We want the density of CdZnS2 (P-4m2) at 4.631 g/cm³, within 0.006 g/cm³. Calculations with PBEsol in CP2K 2026.2 tell us which pressure achieves this. Here the calculation accepts only a few settings, namely 0, 0.5, 1 and 2 GPa.

The first run, at 0 GPa, gives 4.565 g/cm³. The value so far is too low. Since pressure raises the density, we move to 1 GPa, which gives 4.630 g/cm³. This is within the tolerance, so the search stops here.